Adjusting biaxial strain in the (0001) plane to reach a target minimum direct gap for Li2TaNbO6 (R-3)

This search looks for the biaxial strain in the (0001) plane at which the minimum direct gap of Li2TaNbO6 (R-3) equals 3.05 eV within 0.01 eV. Each run is a TPSS calculation in VASP 6.6.1. The geometries come from a prior relaxation carried out with PBEsol. Calculations can be run at -0.8, 0, +0.8 and +1.6 %, but not at values in between or beyond these.

The first run, at 0 %, gives 3.12 eV. Too high so far. I need a second point to see the direction, and the run at −0.8 % gives 3.16 eV. A straight line through the last two runs reaches the target at about +1.40 %. The nearest available setting is +1.6 %, which gives 3.05 eV. The search is complete after three runs, as the result falls within the tolerance.

For reference, here are all the runs from this workflow in the order in which they were carried out.

```
strain (%)  minimum direct gap (eV)
0                              3.12
−0.8                           3.16
1.6                            3.05
```